**Screening crystals that contain gallium for a target mean nearest-neighbour distance**

Search among 11 crystals that contain gallium for a mean nearest-neighbour distance of 2.463 Å, within 0.030 Å. Method: PW91 in VASP, one candidate per run.

Known mean atomic mass for all candidates:

```
candidate	structure	mean atomic mass (u)
GaInCdO4	Imma	52
YAlGa2N4	Pm	39
GaInBi2	P4/mmm	151
GaAgTe2	I-42d	108
GaAlN2	P-4m2	31
GaP	zinc blende	50
Ga3W	I4/mmm	98
GaAuSeS	I2_12_12_1	94
Sr2NbGaO6	P4/mmm	43
GaInAs2	P3m1	84
Ga2InAsP2	P3m1	65
```

The choice relies on earlier results for crystals that contain gallium: where the mean atomic mass is higher, the mean nearest-neighbour distance is mostly larger.

GaInBi2 is calculated first: 3.294 Å. A candidate with a lower mean atomic mass should bring the value down. The next one is GaInAs2, whose mean atomic mass is 84 u, and it gives 2.555 Å. A straight line through the last two results puts the target at a mean atomic mass of about 76 u. Nearest among those left: Ga2InAsP2 (65 u), giving 2.446 Å. This crystal satisfies the search for 2.463 Å. Total: three runs.